This section describes a search for the biaxial strain in the (0001) plane that brings the density of SiC (R3m) to 3.240 g/cm³, with a tolerance of 0.009 g/cm³. All runs use Tersoff in LAMMPS 22 Jul 2025. Runs are restricted to the settings -0.8, 0, +0.8 and +1.6 %.

A first calculation at +0.8 % yields 3.170 g/cm³. Because stretching a crystal usually lowers its density and the current value is too low, 0 % is chosen for the next run. It yields 3.215 g/cm³. The last two runs are joined by a straight line, which meets the target at roughly -0.44 %. A run at -0.8 %, the nearest available setting, yields 3.260 g/cm³. No setting meets the tolerance. The target of 3.240 g/cm³ lies between the results for the neighbouring settings -0.8 % and 0 %, but neither result is close enough. The closest is -0.8 %, with 3.260 g/cm³. A straight line between the two results reaches the target at about -0.44 %.